# Finding the pressure that gives CuAgCl2 (R3m) a chosen density

We vary the pressure for CuAgCl2 (R3m). The goal is a density of 5.3 g/cm³, within 0.1 g/cm³. The calculations use AM05 in VASP. The calculations can be done only at 0, 1.5, 3 and 6 GPa.

At 0 GPa, the first run gives 4.6 g/cm³.

So far the result is too low. Since pressure raises the density, we move to 3 GPa. The result is 4.9 g/cm³.

A straight line through the last two runs reaches the target at about 7.0 GPa. The nearest available setting is 6 GPa. It gives 5.3 g/cm³.

At 6 GPa, the result is 5.3 g/cm³. This lies within the tolerance. The search ends after three runs.